Crystals that contain gallium: identification of a crystal with a specified elastic constant C11

Which of 13 crystals that contain gallium has an elastic constant C11 of 313.2 GPa within 9.0 GPa? To answer this, the elastic constant C11 was calculated candidate by candidate using PBEsol in VASP.

Earlier calculations give the following values of the formation energy for the candidates.

| candidate | structure | formation energy (eV/atom) |
|---|---|---|
| YGaRh3 | cubic perovskite | -0.115 |
| Hf2GaC | P6_3/mmc | -0.830 |
| GaIn4Sb2P3 | R3m | -0.081 |
| Ga5InAs6 | P31m | -0.280 |
| ScAl2GaN4 | P3m1 | -1.292 |
| Ga5As2P3 | R3m | -0.360 |
| LiGa2Rh | Heusler | -0.568 |
| GaInAs2 | R3m | -0.226 |
| Ga2InAsP2 | I-4m2 | -0.289 |
| AlGa2InAs4 | P-42m | -0.299 |
| Ga2InSbAs2 | I-4m2 | -0.187 |
| ZnGa2SiAs4 | I-42m | -0.241 |
| YGaInN3 | P3m1 | -0.571 |

For crystals that contain gallium, earlier results indicate that the elastic constant C11 tends to be lower when the formation energy is higher. This was used to select the next candidate.

First, AlGa2InAs4 was calculated. The result is 98.5 GPa. This is below the target, so a crystal with a lower formation energy was chosen next: ScAl2GaN4, whose formation energy is -1.292 eV/atom. It gives 311.4 GPa. This crystal meets the criterion, and the search stops here.